The lattice parameter c of SrLaCuO4 (I4mm) is to be brought to 12.4638 Å, within 0.0100 Å, by adjusting the share of O replaced by N. All runs use SevenNet-0 in SevenNet. Only the settings 0, 5, 12.5 and 25 % are accessible to the calculations.

The first run, at 0 %, gives 12.5047 Å. An extreme setting was used for the first run, and the resulting value exceeded the target. The remaining settings all lie on one side of it. Of these, 5 % came next and gave 12.4666 Å. The value is sufficiently close to the target of 12.4638 Å, and the search is complete after two runs.